### Choice of pressure for a target density in SiO2 (Cc)

For SiO2 (Cc) I look for the pressure that brings the density to 2.280 g/cm³ within 0.020 g/cm³. The runs are MACE-MPA-0 calculations done in MACE. The available settings are limited to 0, 2, 4 and 6 GPa. No other settings can be run.

Beginning with 6 GPa, I get 2.555 g/cm³.

The value so far is too high. Since pressure raises the density, I move to 2 GPa, which gives 2.277 g/cm³.

So 2 GPa is the answer, with 2.277 g/cm³, reached in two runs.